For Al6GaN7 (R3m), the mean nearest-neighbour distance depends on the biaxial strain in the (0001) plane. The aim is to find the setting that gives 1.8957 Å within a tolerance of 0.0020 Å, and PBEsol calculations in VASP are used for this. The settings at which a calculation may be performed are restricted to -3, -1.5, 0, +1.5 and +3 %.

A first run is made at -3 %, and a value of 1.8658 Å is obtained. It is known that stretching a crystal usually moves its atoms apart. With the current value too low, the setting is therefore moved to 0 %, and 1.8968 Å is obtained. The target of 1.8957 Å is thus met within the tolerance, and the search is complete after two runs. If the results are interpolated, exactly 1.8957 Å is expected at about -0.11 %.